**Using the pressure to reach a given lattice parameter a for SrTi2PbO6 (P4/mmm)**

The task is to find the pressure at which SrTi2PbO6 (P4/mmm) has a lattice parameter a of 5.4241 Å, within 0.0090 Å. The calculations are carried out with MACE-MPA-0 in MACE 0.3.16. The runs are restricted to 0, 5, 10 and 20 GPa, and no other settings can be used.

We start at 0 GPa, which gives 5.5997 Å. The current value is too high, and pressure usually shortens the lattice parameters. This points towards 10 GPa, where the result is 5.5052 Å. From a straight line through the two most recent points, the target lies near 18.6 GPa. At 20 GPa, the nearest available setting, the result is 5.4276 Å. This is within the tolerance, so the search stops here.